Finding the biaxial strain in the (0001) plane that gives In4Se3S (P3m1) a set in-plane stress

The task was to find the biaxial strain in the (0001) plane that brought the in-plane stress of In4Se3S (P3m1) to -0.914 GPa, within 0.200 GPa. Calculations were done with PBE+D3(BJ) in GPAW 26.7.0. Runs were possible only at -2, -1, +1 and +2 %.

Starting at +2 %, we obtained 1.413 GPa. -1 % came next and gave -0.842 GPa. It was chosen because the value had been too high and more stretching needs more tensile stress. This met the target of -0.914 GPa within the tolerance after two runs in total.